### Which pressure gives TaNbO4 (Cmmm) the volume per atom we want?

The task is to find the pressure at which TaNbO4 (Cmmm) has a volume per atom of 11.56 Å³, within 0.02 Å³. I use PBEsol in VASP for the calculations. I can only run the calculations at 0, 2.5, 5 and 10 GPa, so the answer must be picked from these settings.

Starting at 0 GPa, I obtain 11.68 Å³.

The current result is too high. I use the fact that pressure lowers the volume per atom to choose the side, and run 2.5 GPa. The result is 11.57 Å³.

That is within the tolerance, which ends the search.